For ScAl2Ga2InN6 (Cm), the biaxial strain in the (100) plane is varied until the density is 4.98 g/cm³ within 0.01 g/cm³. Each run is an r2SCAN calculation in VASP. Possible settings: -0.5, 0, +0.5 and +1 % only.

A first calculation at 0 % yields 4.95 g/cm³. Current result too low, and stretching a crystal usually lowers its density, so the search moves to -0.5 %. Result: 4.98 g/cm³. The run at -0.5 % gives 4.98 g/cm³, which meets the target. Total: two runs.